**Selecting films with (001) faces that contain germanium by their ionisation energy: a worked example**

The question is which of 11 films with (001) faces that contain germanium reaches an ionisation energy of 5.1 eV, to within 0.1 eV. Each candidate is calculated separately with PBEsol, using VASP 6.6.1.

Before choosing, we collect what is already known. Earlier calculations provide the band gap for each candidate:

```
candidate       crystal structure                               film  band gap (eV)
Ge3Sn(001)                   C2/m                    7.2 Å, H-capped            1.0
SiGe4(001)                   C2/m                    8.5 Å, H-capped            1.3
SiGe2Cl(001)                    –  10 Å, H-capped, Cl at the surface            0.7
HfGeO4(001)                I4_1/a                              7.8 Å            3.7
MgGeO2(001)                  Pnma                             15.1 Å            1.5
MgGeO3(001)                  C2/m                              6.2 Å            3.0
GeTe(001)               rock salt                              6.4 Å            0.4
Mg6SiGe2(001)                Immm                             13.5 Å            0.3
Si2Ge(001)                   C2/m                   10.0 Å, H-capped            1.2
Hf3Ge2O10(001)                  –             8 Å, Ge at the surface            2.5
Ti2GeO6(001)                   C2                             17.8 Å            3.4
```

The choice is guided by earlier results for films with (001) faces that contain germanium. In these, the crystals with a larger band gap mostly also have a higher ionisation energy. Starting with Hf3Ge2O10(001), we obtain 7.0 eV. This is too high, so the next candidate should have a smaller band gap. We take SiGe2Cl(001), whose band gap is 0.7 eV. It gives 5.8 eV. The result is above the target. The next choice is a crystal with a smaller band gap: Mg6SiGe2(001), at 0.3 eV. It gives 3.9 eV. Linear estimate from the last two results: band gap about 0.6 eV. The nearest remaining candidate, GeTe(001) at 0.4 eV, gives 4.7 eV. No crystal was found. To see why the search stops, compare two facts. First, the results so far and the search rule require a band gap between 0.4 eV and 0.7 eV. Second, none of the candidates not yet tried lies in that range. The result nearest to the range was 4.7 eV, for GeTe(001).